We look among 13 crystals that contain aluminium for one with a formation energy of -0.920 eV/atom, to within 0.100 eV/atom. Each candidate is calculated separately with PBEsol in VASP. From earlier calculations, the volume per atom of each candidate is already known:

| candidate | structure | volume per atom (Å³) |
|---|---|---|
| Y6ScAlN8 | C2/m | 13.20 |
| AlGa2F9 | P-3m1 | 12.89 |
| Al5InSb6 | Pm | 30.13 |
| Al2Ga3InP6 | P-4m2 | 21.05 |
| Y2Al3BN6 | Cm | 11.65 |
| TiAlAu2 | Heusler | 16.19 |
| La2Al3Ga3PdPt3 | P3m1 | 18.13 |
| Sr2AlCdHg4 | R-3m | 24.42 |
| AlGa2In3As6 | C2 | 25.37 |
| La2YAl3O9 | Cmmm | 10.46 |
| SrAlSi | P-6m2 | 24.17 |
| Sc4Al2GaInN8 | P2/m | 10.53 |
| Ti2TaAl3 | Pmmm | 15.95 |

Earlier results for crystals that contain aluminium show that those with a larger volume per atom mostly have a higher formation energy. We use this to guide the choice of the next candidate.

First up is Al2Ga3InP6, with a calculated formation energy of -0.411 eV/atom. That is above the target, so the next candidate should have a smaller volume per atom: La2Al3Ga3PdPt3, whose volume per atom is 18.13 Å³. It gives -0.901 eV/atom. That meets the requirement, and this crystal is the one the search was after. The search took two runs.